Tuning the density of states near the Fermi level of NbO2 (I4_1/amd) by biaxial strain in the (001) plane

NbO2 (I4_1/amd): vary biaxial strain in the (001) plane until the density of states near the Fermi level is 0.25 states/eV per atom (tolerance 0.01 states/eV per atom). Calculated with PBEsol using Quantum ESPRESSO. Runs are available only at -3, -1.5, 0, +1.5 and +3 %.

At +1.5 %: 0.28 states/eV per atom. To see which way to go from a value that is too high, run at +3 %. It gives 0.32 states/eV per atom. A line through the last two results gives about +0.4 %. Nearest setting is 0 %, result 0.25 states/eV per atom. The result is close enough to 0.25 states/eV per atom. Search ends.